Finding the biaxial strain in the (001) plane at which Ti3V3C2N4 (C2/m) reaches a target strain normal to the plane

The aim of this numerical experiment is to find the biaxial strain in the (001) plane at which the strain normal to the plane of Ti3V3C2N4 (C2/m) reaches 0.80 %, within 0.10 %, using PET-OMat-S calculations in UPET 0.3.1. Within the present set of calculations, the setting can take only the values -2.4, -1.2, +1.2 and +2.4 %, and values in between are not accessible.

Starting at +1.2 %, we obtain -0.66 %. As the current result is too low and a crystal that is stretched in a plane usually gets thinner across it, the search continues on the side this indicates, with -2.4 %. That run gives 1.55 %.

The linear estimate from the last two runs places the target at roughly -1.2 %, so the next run is made at -1.2 %, the nearest setting available. It gives 0.74 %. With this value inside the tolerance, the search is complete after three runs.